### Screening bismuth-doped crystals for a target change in volume per atom

Which of 16 bismuth-doped crystals has a change in volume per atom of 4.92 %, within 0.20 %? To find out, we calculate the change in volume per atom of one candidate after another with MACE-MPA-0 in MACE. For each candidate, the distance to the site's neighbours is already known from previous calculations. The values are:

| candidate | crystal structure | defect | mean distance to neighbours (Å) |
|---|---|---|---|
| GePbB2O6 | R-3 | Bi-doped, cell of 40 atoms | 2.462 |
| Ge7Sn | Pmm2 | Bi-doped, cell of 32 atoms | 2.709 |
| Cd5Te3Se2 | R3m | Bi-doped, cell of 30 atoms | 2.864 |
| GeSn | P3m1 | Bi-doped, cell of 24 atoms | 2.911 |
| BeCd2HgSe4 | Pmm2 | Bi-doped, cell of 32 atoms | 2.736 |
| AlCuHg2S4 | I-4 | Bi-doped, cell of 40 atoms | 2.757 |
| CdSe | zinc blende | Bi-doped, cell of 32 atoms | 2.894 |
| ZrHf2CN2 | P3m1 | Bi-doped, cell of 24 atoms | 2.482 |
| Li2TaNbO6 | Amm2 | Bi-doped, cell of 40 atoms | 2.229 |
| SiGe | Cm | Bi-doped, cell of 36 atoms | 2.697 |
| MgTe | Imm2 | Bi-doped, +0.5% biaxial strain in the (110) plane, cell of 32 atoms | 2.795 |
| SrSnO3 | Imma | Bi-doped, cell of 30 atoms | 2.197 |
| CoCl2 | I-42d | Bi-doped, cell of 30 atoms | 2.642 |
| Si5GeN8 | I-4 | Bi-doped, cell of 28 atoms | 2.229 |
| Cu2Sb | P4/nmm | Bi-doped, cell of 24 atoms | 2.854 |
| SiGe3O8 | Pmmm | Bi-doped, cell of 36 atoms | 2.073 |

Since earlier results for bismuth-doped crystals show that a larger distance to the site's neighbours mostly goes with a smaller change in volume per atom, the distance to the site's neighbours serves as a guide in this search.

1. The search begins with Bi-doped Li2TaNbO6. Its calculated change in volume per atom is 2.08 %.
2. This is too low, so a crystal with a smaller distance to the site's neighbours is next: Bi-doped SiGe3O8, whose distance to the site's neighbours is 2.073 Å. It gives 4.93 %.

It matches the target of 4.92 % within the tolerance, and the search stops after two runs.